For In7Au4Sb (Amm2), we seek the strain along [010] under uniaxial stress at which the transverse strain comes to 0.446 % within 0.100 %, using PBEsol calculations in VASP. Calculations are available only at -3, -1.5, +1.5 and +3 %, so the answer must be chosen from these settings.

A first calculation at +1.5 % yields -0.517 %. Because a crystal that is stretched in one direction usually shrinks across it, a value that is too low calls for a move to -3 %. That setting gives 1.079 %. A linear estimate from the last two results puts the target at about -1.2 %, so the run is made at -1.5 %, the closest setting available, and gives 0.507 %. This agrees with the target of 0.446 % within the tolerance, so the search ends after three runs.